## Locating the strain along [001] under uniaxial stress that yields a desired density for Ta3VC4 (Pm-3m)

This section locates the strain along [001] under uniaxial stress at which the calculated density of Ta3VC4 (Pm-3m) equals 12.627 g/cm³, within 0.009 g/cm³. All runs use PBEsol in GPAW. No setting other than -0.8, 0, +0.8 and +1.6 % can be sampled.

A first calculation at −0.8 % returns 12.695 g/cm³. The value obtained so far is too high. It is known that stretching a crystal usually lowers its density, so the search moves to +0.8 % and obtains 12.572 g/cm³.

A linear estimate from the last two points places the target near +0.08 %. We run the closest setting, 0 %, and obtain 12.633 g/cm³. This lies within the tolerance, and the search ends after three runs.